**Screening crystals that contain vanadium for a specified formation energy**

Which of 13 crystals that contain vanadium has a formation energy of −0.513 eV/atom, within 0.040 eV/atom? We calculate the formation energy with PBE+D3(BJ) in VASP 6.6.1, one candidate at a time. The table below lists the mean nearest-neighbour distance for every candidate, taken from earlier calculations.

| candidate | mean nearest-neighbour distance (Å) |
|---|---|
| VSbP2Cl2 (P-6m2) | 2.59 |
| VO2 (CdI2 type) | 1.94 |
| VPt3Se8 (P-3m1) | 2.52 |
| VMo3Se2S6 (Pm) | 2.39 |
| VInP2Br2 (Pm) | 2.50 |
| VInP2I2 (Pm) | 2.55 |
| NbVMo2S8 (P-6m2) | 2.40 |
| HfNbVS6 (P3m1) | 2.45 |
| VInAs2I2 (Cm) | 2.62 |
| VSnSe4 (C2/m) | 2.54 |
| VW3Se3S5 (P3m1) | 2.42 |
| ScVTe4 (P-6m2) | 2.80 |
| VSnSe2S2 (Pm) | 2.45 |

Within crystals that contain vanadium, a crystal with a larger mean nearest-neighbour distance mostly also has a higher formation energy, according to earlier results. The choice of the next candidate rests on this. The search starts with VInAs2I2. Its formation energy is −0.236 eV/atom. Since the result exceeds the target, the next candidate has a smaller mean nearest-neighbour distance. We take VPt3Se8 (2.52 Å) and find −0.396 eV/atom. The value lies above the target. We therefore choose VInP2Br2, with a smaller mean nearest-neighbour distance of 2.50 Å, and obtain −0.300 eV/atom. Contrary to the rule of thumb, VInP2Br2 takes us further from the target. The mean nearest-neighbour distance alone does not decide the outcome, and the search goes on. We are above the target and move to NbVMo2S8, whose mean nearest-neighbour distance of 2.40 Å is smaller. This gives −1.030 eV/atom. We are below the target and move to VSnSe2S2, whose mean nearest-neighbour distance of 2.45 Å is larger. This gives −0.545 eV/atom. With this crystal the search reaches its goal. It takes five runs in all.